### Search among crystals that contain magnesium for a target density

We require a crystal, from 13 crystals that contain magnesium, whose density is 6.818 g/cm³ (tolerance 0.100 g/cm³). Each candidate is calculated in turn with SIESTA at the revPBE level.

The candidates and their known mean atomic masses are listed below.

| candidate | structure | mean atomic mass (u) |
|---|---|---|
| MgZnF4 | Cmmm | 27.61 |
| CaMgF4 | P4/mmm | 23.40 |
| MgWO4 | P2/c | 45.36 |
| Mg3CdO4 | Pm-3m | 31.17 |
| CaMg4Ta | P-6m2 | 53.04 |
| Mg2Zn | P-6m2 | 38.00 |
| MgGeBiP | R3m | 84.22 |
| Mg2Zn2TeSe3 | Cm | 67.99 |
| CaMg4Sc | P-6m2 | 30.38 |
| MgNi3C | Pm-3m | 42.48 |
| MgTiO3 | R-3 | 24.03 |
| Mg2NiAu | P4/mmm | 76.07 |
| LaMgAlAu | F-43m | 96.79 |

In crystals that contain magnesium, earlier calculations show the density tending to be higher when the mean atomic mass is higher. Candidates are chosen with this in mind.

First candidate: CaMgF4, giving a density of 3.051 g/cm³.

The value falls short of the target. We therefore moved to MgGeBiP, whose mean atomic mass is higher at 84.22 u, and obtained 5.061 g/cm³.

This is below the target, so a crystal with a higher mean atomic mass was chosen next: LaMgAlAu, whose mean atomic mass is 96.79 u. It gives 6.786 g/cm³.

The result lies within tolerance of the target of 6.818 g/cm³, so the search closes with this crystal.